Setting strain along [11-20] under uniaxial stress so that TaCo6W (P-6m2) has the wanted volume per atom

Question: at which strain along [11-20] under uniaxial stress does the volume per atom of TaCo6W (P-6m2) reach 11.456 Å³, within 0.009 Å³? Answered with PBEsol calculations in GPAW 26.7.0. Calculations can be done at -1.2, 0, +1.2 and +2.4 % only.

Run 1 at 0 % yields 11.392 Å³. Current value: too low. It is known that stretching a crystal usually gives it more volume. This points to +1.2 % as the next setting, and it gives 11.454 Å³. That lies close enough to the target of 11.456 Å³, and the search stops here after two runs.